A hunt through point defects in crystals that contain oxygen for a given maximum gap near the Fermi level

Among 9 point defects in crystals that contain oxygen, we seek one whose maximum gap near the Fermi level is 4.8 eV, within 0.1 eV. Calculations with HSE12 in the unnamed plane-wave code check the candidates one at a time.

The distance to the site's neighbours of every candidate is already known from earlier calculations. Here they are.

| candidate | crystal structure | defect | mean distance to neighbours (Å) |
|---|---|---|---|
| Zr3TiO8 | P-43m | Bi-doped, cell of 48 atoms | 2.08 |
| LaCuO2 | R-3m | 12.5% Cd | 2.13 |
| Ca3SnO | Pm-3m | Si-doped, cell of 40 atoms | 3.36 |
| BaGeB2O6 | R-3 | 12.5% Al | 1.75 |
| ZnO | rock salt | Se-doped, cell of 54 atoms | 2.36 |
| GaCuO2 | Pna2_1 | Al-doped, cell of 32 atoms | 1.76 |
| Ca2Ta2O7 | Fd-3m | P-doped, cell of 44 atoms | 2.38 |
| Zn2BiSbO6 | R-3 | Se-doped, cell of 30 atoms | 2.61 |
| Ga2O3 | C2/m | Fe-doped, cell of 40 atoms | 2.03 |

A rule of thumb guides the next pick. In earlier results for point defects in crystals that contain oxygen, those with a larger distance to the site's neighbours mostly have a smaller maximum gap near the Fermi level.

We start with BaGeB2O6 with 12.5% Al. The result is 6.5 eV. That is too high. So the next crystal should have a larger distance to the site's neighbours. We pick LaCuO2 with 12.5% Cd, with 2.13 Å. It gives 2.3 eV. A linear estimate points to a distance to the site's neighbours near 1.90 Å. The nearest remaining candidate is Fe-doped Ga2O3, with 2.03 Å. Its result is 4.8 eV. So the search has found its crystal. It took three runs.